Task: find the pressure at which the minimum direct gap of ZrHfGe2O8 (Pmm2) reaches 1.18 eV, within 0.01 eV. Calculations use PBE+D3(BJ) in GPAW 26.7.0. Results can be obtained only for 0, 2, 4 and 8 GPa.

First run, at 0 GPa: 1.06 eV. Too low on the first run, which used an end setting. The remaining settings all lie on one side. Next: 4 GPa. Result: 1.18 eV. The result is close enough to 1.18 eV. The search ends here, after two runs.